**Finding the pressure that gives InAg3 (Cu3Au type) a chosen lattice parameter a**

The task: find the pressure at which InAg3 (Cu3Au type) has a lattice parameter a of 4.108 Å, to within 0.004 Å. We compute with PBEsol in VASP 6.6.1. Runs are possible at 0, 2.5, 5 and 7.5 GPa, and at no other setting.

We begin with 7.5 GPa. The result is 4.055 Å. We know that pressure usually shortens the lattice parameters. With the current value too low, this points to 2.5 GPa, which yields 4.108 Å. The result meets the target 4.108 Å within the tolerance, and we stop here after two runs.